Problem: from 8 crystals that contain carbon, find a crystal with a minimum direct gap of 1.271 eV (tolerance 0.100 eV). The minimum direct gap is computed with rSCAN in VASP 6.6.1 for one candidate at a time. The following table gives the known mean atomic mass of every candidate.

```
candidate,mean atomic mass (u)
SrC2 (I4/mmm),37.21
MgAl2C2 (P-3m1),20.46
MgAg2C2O6 (R-3),32.73
Ti3Si5C8 (P-4),23.76
SiC (zinc blende),20.05
ZrC (zinc blende),51.62
Hf3Si5C8 (P-4),48.25
Zr3Si5C8 (P-4),31.89
```

For crystals that contain carbon, earlier results suggest that a higher mean atomic mass usually comes with a smaller minimum direct gap, so the choice follows that trend. The first candidate is Zr3Si5C8. Its minimum direct gap comes out as 0.668 eV. The last value is too low. Choosing a lower mean atomic mass leads to Ti3Si5C8, with a mean atomic mass of 23.76 u, which gives 1.310 eV. This matches the target of 1.271 eV within the tolerance. The crystal sought has been found.